The aim is to find the pressure at which the volume per atom of Co2Cu (I4/mcm) equals 11.10 Å³ to within 0.04 Å³. Calculations were performed with PET-OMat-S in UPET 0.3.1. The computed settings are restricted to 0, 3, 6, 9 and 12 GPa.

At 0 GPa, the first calculation yields 11.84 Å³. Because pressure lowers the volume per atom and the present value is too high, setting 6 GPa was taken next. It gave 11.44 Å³.

A linear estimate based on the last two runs gives about 11.1 GPa. Of the available settings, 12 GPa is closest. It yields 11.11 Å³. This value lies within the tolerance of the target, and the search stops here.